The task is to find the pressure at which In3SbP2 (I-4m2) has a minimum optical phonon frequency of 39.04 cm⁻¹, to within 0.50 cm⁻¹. The minimum optical phonon frequency is calculated with PBEsol in GPAW 26.7.0. Only the settings 0, 1.5, 3 and 4.5 GPa are available for the runs, so the answer has to be one of these.

A first run is made at 3 GPa, and it gives 37.10 cm⁻¹. Since the result is too low and one point alone does not give a direction, a second run follows at 1.5 GPa. The result is 39.26 cm⁻¹.

The search is therefore complete after two runs, with the result within the tolerance. An interpolation between the runs places exactly 39.04 cm⁻¹ at about 1.65 GPa.